A target effective electron mass sought within crystals that contain bromine

Which of 11 crystals that contain bromine has an effective electron mass of 0.693 mₑ, to within 0.020 mₑ? Candidates are calculated one after another with r2SCAN in the unnamed plane-wave code. The table below shows the band gap of each candidate, as obtained in earlier calculations.

```
candidate      structure  band gap (eV)
Cu5BrCl4          I4/mmm          0.799
Rb2Pb2IBr2Cl3       Pmm2          2.048
KBrO3                R3m          4.200
Cs12Br5Cl3O2         R32          2.422
Ca2AuBrO2           R-3m          3.253
LaScBr4Cl2            Pm          2.772
Cs2InAgBr3Cl3       Cmcm          0.555
In4BrCl3              Cm          1.389
NbGaBr6              R-3          0.778
Cs2AlCuBr6         Fm-3m          0.455
InSb2BrO4         P4/mmm          1.375
```

Earlier results for crystals that contain bromine show that those with a larger band gap mostly have a larger effective electron mass. This trend guides the choice of the next candidate.

1. NbGaBr6 is taken as the starting candidate, and its effective electron mass is found to be 0.535 mₑ.
2. With the value too low, InSb2BrO4 is chosen next for its larger band gap of 1.375 eV. The calculation returns 0.260 mₑ.
3. With InSb2BrO4, the value departs from the target rather than approaching it, so the band gap cannot be the sole guide. The search is continued. With the value too low, Cs12Br5Cl3O2 is chosen next for its larger band gap of 2.422 eV. The calculation returns 0.403 mₑ.
4. This lies below the target. With its larger band gap of 3.253 eV, Ca2AuBrO2 is calculated next and gives 0.565 mₑ.
5. Linear estimation from the two latest results points to a band gap near 3.910 eV. The remaining candidate closest to this is KBrO3 (4.200 eV), for which the result is 0.679 mₑ.

This crystal therefore meets the target of 0.693 mₑ within the tolerance and is the one sought.